At which biaxial strain in the (0001) plane does the mean nearest-neighbour distance of NiS (NiAs type) reach 2.3945 Å, within 0.0030 Å? Calculations with r2SCAN in the unnamed code answer this. The calculations are limited to 0, +1.2, +2.4 and +3.6 %.

The run at 0 % comes first and gives 2.3636 Å. The value so far is too low. Since stretching a crystal usually moves its atoms apart, the next setting is +1.2 %, which gives 2.3757 Å. A straight line through the last two runs reaches the target near +3.1 %. The nearest available setting, +3.6 %, gives 2.4026 Å. A linear estimate from the last two runs puts the target at about +2.9 %, so we run the closest setting, +2.4 %, and get 2.3887 Å. The target of 2.3945 Å falls between the results for +2.4 % and +3.6 %, two adjacent settings, and neither result is within tolerance. So no setting fits. The closest is +2.4 % (2.3887 Å), and a straight line between the two meets the target at roughly +2.9 %.